Among 10 crystals of three elements, we look for one whose elastic constant C12 comes to 40.2 GPa, with a tolerance of 1.0 GPa. We compute the elastic constant C12 candidate by candidate, using r2SCAN in GPAW.

Each candidate's mean nearest-neighbour distance is known from earlier calculations. The values are as follows.

| candidate | mean nearest-neighbour distance (Å) |
|---|---|
| CsHgCl3 (cubic perovskite) | 2.8874 |
| ZnIn2S4 (P-42m) | 2.3824 |
| Cs2IBr (Heusler) | 3.8845 |
| RbTlH2 (P4/mmm) | 2.9825 |
| CsPbI3 (cubic perovskite) | 3.4369 |
| MnGaCo2 (Heusler) | 2.4651 |
| CsSnI3 (cubic perovskite) | 3.3804 |
| LaTlSe2 (R-3m) | 3.1114 |
| ZnCd2Se3 (P3m1) | 2.5483 |
| Li2ZnGe (F-43m) | 2.6484 |

Among crystals of three elements, a larger mean nearest-neighbour distance mostly goes with a lower elastic constant C12, according to earlier results. This guides which candidate I pick next. The search opens with CsHgCl3, which gives 23.3 GPa. To raise the result, we look for a crystal with a smaller mean nearest-neighbour distance. Li2ZnGe, at 2.6484 Å, gives 35.4 GPa. A straight line through the last two results places the target at a mean nearest-neighbour distance of about 2.5536 Å. Of the remaining candidates, ZnCd2Se3 comes closest (2.5483 Å), and it gives 40.5 GPa. That is close enough to 40.2 GPa, and the search ends with this crystal.